At which pressure does the density of Zr2HfTiO8 (P-4m2) reach 6.94 g/cm³, within 0.03 g/cm³? This was determined with PET-MAD-S 1.6 calculations in UPET. Runs are restricted to 0, 4, 8 and 16 GPa.

At 0 GPa, the initial value is 6.80 g/cm³.

So far the result is too low, and pressure raises the density. The search therefore moves to 8 GPa, where the value is 7.08 g/cm³.

A linear estimate from the last two points puts the target near 4.0 GPa, so the next run is at 4 GPa, the closest available setting. It yields 6.95 g/cm³.

Since this is within the tolerance, no further runs are needed, and the search is complete after three runs.

Below, the complete set of runs described in this section is given in the sequence in which they were made.

```
pressure (GPa)  density (g/cm³)
0                          6.80
8                          7.08
4                          6.95
```